### Searching crystals of space group I-4 for a target lattice parameter a

We seek, among 13 crystals of space group I-4, a crystal whose lattice parameter a equals 4.96 Å to within 0.05 Å, calculating the lattice parameter a of each candidate in turn with VASP using SCAN. Listed below is the known mean atomic mass of each candidate crystal.

| candidate | mean atomic mass (u) |
|---|---|
| YScGa2N4 | 41.17 |
| WMoPb2O8 | 68.52 |
| MgCu2SnTe4 | 97.56 |
| YGa2InN4 | 49.90 |
| NaGa2AgTe4 | 97.59 |
| Y2AlGaN4 | 41.32 |
| AlPS4 | 31.03 |
| Al2CdS4 | 42.09 |
| AlPO4 | 20.33 |
| AlPSe4 | 62.31 |
| BeSO4 | 17.51 |
| BaWMoPbO8 | 62.69 |
| Ba2WMoO8 | 56.87 |

For crystals of space group I-4, earlier results show that the mean atomic mass and the lattice parameter a mostly rise together, with a higher mean atomic mass usually coinciding with a larger lattice parameter a, and the search made use of this. Beginning with Ba2WMoO8, one obtains a lattice parameter a of 5.62 Å. Too high a result leads next to AlPS4, whose mean atomic mass of 31.03 u is lower, and the calculation gives 5.58 Å. Because the last value is too high, BeSO4 is chosen next for its lower mean atomic mass of 17.51 u, yielding 4.48 Å. A straight line through the last two results puts the target at a mean atomic mass of about 23.41 u. Of the remaining candidates, AlPO4 comes nearest with 20.33 u, and it gives 4.99 Å. This crystal is therefore the one that was sought, and the search ended there.